### Finding the biaxial strain in the (001) plane at which YSe (rock salt) reaches a set in-plane stress

This search finds the biaxial strain in the (001) plane that gives YSe (rock salt) an in-plane stress of -2.788 GPa, within 0.600 GPa. Each run is a PBEsol calculation in VASP. No setting other than -2.4, -1.2, +1.2 and +2.4 % can be run.

Run one, at +2.4 %: 4.731 GPa.

The value so far is too high. Since more stretching needs more tensile stress, the next run uses +1.2 %, which gives 2.547 GPa.

A straight line through the two latest results meets the target near -1.7 %, so the next run uses -1.2 % and gives -3.020 GPa.

That result meets the target of -2.788 GPa within the tolerance. The search stops after three runs.

The table gives every run from this text, in order of execution.

| strain (%) | in-plane stress (GPa) |
|---|---|
| 2.4 | 4.731 |
| 1.2 | 2.547 |
| -1.2 | -3.020 |